Finding the biaxial strain in the (001) plane at which ZrTi3O8 (Immm) reached a chosen density

In this example we wanted to know at which biaxial strain in the (001) plane the density of ZrTi3O8 (Immm) reached 4.592 g/cm³, within 0.020 g/cm³. We answered this with r2SCAN calculations in VASP 6.6.1. We could only run calculations at -1, 0, +1 and +2 %, so we limited the search to these settings.

At 0 %, the first calculation gave 4.544 g/cm³. At this point the value was too low. We knew that stretching a crystal usually lowers its density, so we chose -1 % as the next setting, on the side that this pointed to. It gave 4.620 g/cm³. We had run out of settings to try. The two neighbouring settings -1 % and 0 % bracketed the target of 4.592 g/cm³, yet both missed the tolerance. Of the two, -1 % came closer, giving 4.620 g/cm³. A linear estimate between them put the target at roughly -0.6 %.